Locating a required quasiparticle mass enhancement among crystals of two elements

Exercise: which of 14 crystals of two elements has a quasiparticle mass enhancement of 1.91, within 0.03? The quasiparticle mass enhancement is calculated with PBEsol+DMFT in w2dynamics, one candidate at a time. Before these calculations, the crystal structures were relaxed with r2SCAN. The calculations assume a paramagnet at 600 K. From earlier calculations, the candidates have the following values of maximum lasting d-shell moment.

| candidate | structure | max. lasting moment of a d shell (μB) |
|---|---|---|
| TaPd2 | I4/mmm | 0.0 |
| Cr3Si | Pm-3n | 0.1 |
| CoCu3 | Cu3Au type | 1.5 |
| Nb2C | P-31m | 0.1 |
| NiPt3 | Cu3Au type | 0.5 |
| IrRu | C2/m | 0.1 |
| AlNi | P2_13 | 0.0 |
| AlNi | C2/m | 0.1 |
| GaRu | CsCl type | 0.2 |
| NiRh2 | Immm | 0.2 |
| In3Ni2 | P-3m1 | 0.0 |
| TiRu | CsCl type | 0.0 |
| Rh2Ir | Immm | 0.1 |
| Co7W | Fm-3m | 0.9 |

For crystals of two elements, earlier results show that those with a larger maximum lasting d-shell moment mostly have a larger quasiparticle mass enhancement, so the choice follows maximum lasting d-shell moment.

The first candidate is NiRh2, with a quasiparticle mass enhancement of 1.45. The result is below the target, so we move to a larger maximum lasting d-shell moment and take NiPt3, at 0.5 μB. Result: 1.74. Too low, so the next pick has a larger maximum lasting d-shell moment: Co7W, 0.9 μB, giving 1.90. This crystal meets the tolerance and ends the search.